Which biaxial strain in the (110) plane yields a volume per atom of 22.14 Å³ (within 0.03 Å³) for Zn2SeS (P-4m2)? We answer with PBE calculations in VASP 6.6.1. The set of possible settings consists of -1.5, -0.75, 0, +0.75 and +1.5 % and nothing in between.

A first run at 0 % returns 21.84 Å³.

The current result is too low. We use the fact that stretching a crystal usually gives it more volume and choose +0.75 % as the next setting. This run gives 21.98 Å³.

A linear estimate puts the target at about +1.61 %. The closest available setting is +1.5 %, which yields 22.12 Å³.

This matches the target 22.14 Å³ within the tolerance, so no further run is needed. The search uses three runs.